The task is to find the biaxial strain in the (11-20) plane at which SiC (P6_3mc) has a volume per atom of 10.38 Å³, to within 0.03 Å³. Calculations with PET-OMAD-S+D3(BJ), performed in UPET, provide the answer. Calculations can be carried out only at the following settings: 0, +0.8, +1.6 and +2.4 %.

The first run, at 0 %, gives 10.17 Å³.

Because the current value is too low and stretching a crystal usually gives it more volume, the setting is moved accordingly. The run at +1.6 % gives 10.44 Å³.

The target is bracketed by the runs at 0 % and +1.6 %. A run at +0.8 %, which lies between them, gives 10.30 Å³.

No available setting meets the tolerance. The target of 10.38 Å³ falls between the results for the neighbouring settings +0.8 % and +1.6 %, and the closest result is that of +1.6 %, namely 10.44 Å³. Linear interpolation between the two places the target at about +1.26 %.

A complete list of the runs, given in the order in which they were performed, appears in the table below.

```
strain (%)	volume per atom (Å³)
0	10.17
1.6	10.44
0.8	10.30
```